There are 12 crystals that contain yttrium to choose from, and the one wanted has a Young's modulus of 339.4 GPa, to within 10.0 GPa. Its Young's modulus is found by calculations with PET-MAD-S 1.6+D3(BJ) in UPET, done for one candidate after another. The following table shows the formation energy of the candidates, which is known from earlier calculations.

```json
[
  {"candidate": "YGa4InN6 (Cm)", "formation energy (eV/atom)": -0.79},
  {"candidate": "YSc5N6 (P2/m)", "formation energy (eV/atom)": -2.24},
  {"candidate": "YSc2N3 (Immm)", "formation energy (eV/atom)": -2.17},
  {"candidate": "YSbI6 (R3)", "formation energy (eV/atom)": -1.28},
  {"candidate": "Y4AlGa3N8 (Pm)", "formation energy (eV/atom)": -1.21},
  {"candidate": "Y6ScAlN8 (C2/m)", "formation energy (eV/atom)": -1.92},
  {"candidate": "Y2ScInN4 (C2/m)", "formation energy (eV/atom)": -1.61},
  {"candidate": "YScInN3 (Pmmm)", "formation energy (eV/atom)": -1.43},
  {"candidate": "YScN2 (P4/nmm)", "formation energy (eV/atom)": -2.13},
  {"candidate": "Y2ScInN4 (I-4m2)", "formation energy (eV/atom)": -1.58},
  {"candidate": "Y2Sc2GaInN6 (C2)", "formation energy (eV/atom)": -1.44},
  {"candidate": "YSc2Al2N5 (C2/m)", "formation energy (eV/atom)": -1.80}
]
```

Earlier results for crystals that contain yttrium show that those with a higher formation energy mostly have a lower value of the Young's modulus. This was used to guide the choice of candidates.

Y4AlGa3N8 is calculated first, with a result of 90.8 GPa. The value is too low. The next choice is therefore YSc2N3, which has a lower formation energy of -2.17 eV/atom, and its result is 345.7 GPa. The result is within the tolerance, which means this crystal is the answer, found after two runs.